### Searching crystals of four elements for a wanted volume per atom

We look for a volume per atom of 18.4 Å³, within 0.4 Å³, among 11 crystals of four elements, calculating one candidate at a time with LDA in SIESTA. Each candidate's mean atomic mass is already available:

```json
[
  {"candidate": "GaInCu2O4", "structure": "P-3m1", "mean atomic mass (u)": 47.0},
  {"candidate": "WMoSe2S2", "structure": "P3m1", "mean atomic mass (u)": 83.6},
  {"candidate": "TiTaAlC", "structure": "P6_3mc", "mean atomic mass (u)": 67.0},
  {"candidate": "Ga6AsP3N2", "structure": "P1", "mean atomic mass (u)": 51.2},
  {"candidate": "Ga3In4BSb8", "structure": "P3m1", "mean atomic mass (u)": 103.3},
  {"candidate": "CuAg4AuSn2", "structure": "Amm2", "mean atomic mass (u)": 116.2},
  {"candidate": "Ga4SbAsP4", "structure": "R3m", "mean atomic mass (u)": 59.9},
  {"candidate": "SrCaZr2O6", "structure": "P4/mmm", "mean atomic mass (u)": 40.6},
  {"candidate": "KCo2SbAs", "structure": "I4mm", "mean atomic mass (u)": 70.7},
  {"candidate": "Co2Ni2PtSi10", "structure": "R3m", "mean atomic mass (u)": 47.4},
  {"candidate": "Al5CuWMo", "structure": "P4/mmm", "mean atomic mass (u)": 59.8}
]
```

Earlier results for crystals of four elements show that those with a higher mean atomic mass mostly have a larger volume per atom. We use this to guide the choice. The first candidate is Ga6AsP3N2, with a volume per atom of 16.8 Å³. That is too low, so the next crystal should have a higher mean atomic mass: Al5CuWMo, with 59.8 u. It gives 14.1 Å³. Against the rule of thumb, Al5CuWMo took us away from the target. The mean atomic mass alone does not decide the result, so the search goes on. Since the value is too low, the next candidate has a higher mean atomic mass: WMoSe2S2 with 83.6 u, giving 18.2 Å³. So this is the crystal we wanted, found after three runs.